Searching films with (11-20) faces for a crystal of given electron affinity

I looked for a crystal among 10 films with (11-20) faces whose electron affinity is 4.04 eV to within 0.06 eV, computing one at a time with PBEsol in CP2K. The crystal structures used here were relaxed with PBE first.

Here are the candidates with their band gap, taken from earlier calculations:

```
candidate        crystal structure    film  band gap (eV)
LiCuHBr(11-20)                 R3m   7.5 Å          2.319
TaGaC2(11-20)                  R3m   6.9 Å          0.616
AlN(11-20)                wurtzite  11.0 Å          2.899
Al2TeC(11-20)                  R3m   9.2 Å          0.434
Ga3AlN4(11-20)                P3m1   6.4 Å          1.894
YAlO3(11-20)                  R-3c   5.3 Å          3.903
Al3GaPN3(11-20)               P3m1   8.2 Å          0.979
PbAs2O6(11-20)               P-31m   5.0 Å          3.209
MgSiO3(11-20)                  R3c   9.8 Å          3.162
LaLuO3(11-20)                 P3m1   5.6 Å          2.621
```

Among films with (11-20) faces, those with a larger band gap have mostly had a smaller electron affinity in earlier results. That guides which candidate to try. Starting with LaLuO3(11-20): 1.38 eV. Too low. A smaller band gap should help, so the next candidate is Al2TeC(11-20), with a band gap of 0.434 eV. It gives 4.00 eV. It matches 4.04 eV, which ends the search after two runs.